**Search over biaxial strain in the (001) plane for a chosen band gap of Ga3TeSe2 (Cm)**

Using PBE+D3(BJ) in VASP, I searched for the biaxial strain in the (001) plane at which Ga3TeSe2 (Cm) has a band gap of 0.475 eV, to within 0.010 eV. The available runs cover -3.6, -2.4, -1.2 and 0 % and nothing in between.

At -1.2 % the result is 0.543 eV. The result lies above the target. I do not yet know which way to go, so I try -3.6 %, which gives 0.360 eV. A straight line through the last two runs reaches the target at about -2.1 %. The nearest setting available is -2.4 %, which gives 0.481 eV. This lies close enough to the target of 0.475 eV, and I stopped after three runs.